To settle which share of La replaced by Y yields a band gap of 5.289 eV for LaAlO3 (cubic perovskite), within 0.020 eV, a series of PBE0+D3(BJ) calculations was run in the unnamed plane-wave code. The geometry of each crystal came from an earlier relaxation with PBE, a method other than the one used for the values here. Runs are available at 0, 25, 50, 75 and 100 % and at no other settings.

The search begins at 0 %, where the result is 5.562 eV. The search began at the edge of the range, where the result turned out too high. That narrowed the options to settings on one side only, and the following run, with 25 %, gives 5.438 eV. A straight line through the last two runs reaches the target at about 55 %. The nearest available setting is 50 %, which gives 5.299 eV. This is within the tolerance of the target value, so no further runs are needed.